Screening crystals of space group R3m by minimum direct gap

Target: a minimum direct gap of 1.320 eV, within 0.200 eV. Candidates: 11 crystals of space group R3m. Method: HSE06@PBE in GPAW, one candidate per run. Before these calculations, all structures had been relaxed with PBE. Known mean atomic masses of the candidates:

| candidate | mean atomic mass (u) |
|---|---|
| BaCO3 | 39.5 |
| NaLiICl | 48.1 |
| AgNO3 | 34.0 |
| HfSeS | 96.5 |
| MgHgSe2 | 95.7 |
| Mg2PBr | 39.9 |
| LiAlO2 | 16.5 |
| K2TaNbO6 | 44.8 |
| MgSnSeS | 63.5 |
| AlInO3 | 38.0 |
| InAlN2 | 42.5 |

In earlier results for crystals of space group R3m, those with a higher mean atomic mass mostly have a smaller minimum direct gap. The choice of candidate follows this trend. First calculated is InAlN2: 1.771 eV. Above the target. Next is NaLiICl, whose mean atomic mass is higher at 48.1 u, giving 4.176 eV. Against the rule of thumb, NaLiICl lands further from the target. The mean atomic mass alone does not decide the outcome, and the search continues. A higher mean atomic mass should lower the result, so HfSeS (96.5 u) follows and gives 1.154 eV. With this result, the crystal sought is found after three runs.